Runs at different values of the strain along [010] under uniaxial stress were performed with PBEsol in the unnamed code in order to bring the band gap of BaCaHf2O6 (Pm) to 3.382 eV, within 0.004 eV. Runs are possible at 0, +0.75, +1.5 and +2.25 % only, and no other settings were considered.

At +0.75 %, a value of 3.443 eV is obtained. The result exceeds the target. The direction of change cannot be inferred from one run alone, so a second run is made at +1.5 %. It gives 3.417 eV. The straight line through the two latest values crosses the target at roughly +2.51 %. Accordingly, +2.25 % is chosen as the nearest available setting, and 3.380 eV is obtained. The result therefore agrees with the target of 3.382 eV within the tolerance, so no further runs were made. In total, three runs were required.